**Locating the biaxial strain in the (001) plane at which NbSbO5 (Cc) attains a prescribed band gap**

We ask what biaxial strain in the (001) plane brings the band gap of NbSbO5 (Cc) to 2.20 eV, allowing a deviation of 0.01 eV. The answer is sought through calculations with PBE in Quantum ESPRESSO. Only the settings -2.4, -1.6, -0.8 and 0 % are open to calculation, which means that the value in question has to be located within this fixed set.

We begin at 0 %, where the calculation gives 2.15 eV. The search began at an end of the available settings, where the result proved too low. With every remaining option on the opposite side, the natural next step was -1.6 %, and it produced 2.25 eV. A straight line through the last two runs reaches the target at about -0.80 %. The nearest available setting is -0.8 %, which gives 2.20 eV. With this value inside the tolerance, the search comes to an end.